For SiGe (wurtzite), I searched for the share of Si replaced by Sn that brings the longitudinal speed of sound to 4.22 km/s ± 0.04 km/s. All runs used PBEsol in the unnamed code. Calculations can be carried out at 0, 33.3, 50, 83.3 and 100 % and at no other setting.

I started at 33.3 % and obtained 5.34 km/s. The value is above the target. To find the direction, I tried 50 %, which gave 4.92 km/s. A straight line through the last two runs reaches the target at about 78 %. The nearest available setting is 83.3 %, which gave 4.33 km/s. The direction was right, the step too small. At 100 % I obtained 4.14 km/s. I found no setting that gives 4.22 km/s within the tolerance. The settings 83.3 % and 100 % are adjacent, and their results lie on either side of the target without reaching it. Of the two, 100 % comes closest with 4.14 km/s. Interpolating linearly, the target would be reached at about 93 %.

All of the runs above are summarized in the following table, in chronological order.

| share replaced (%) | longitudinal speed of sound (km/s) |
|---|---|
| 33.3 | 5.34 |
| 50 | 4.92 |
| 83.3 | 4.33 |
| 100 | 4.14 |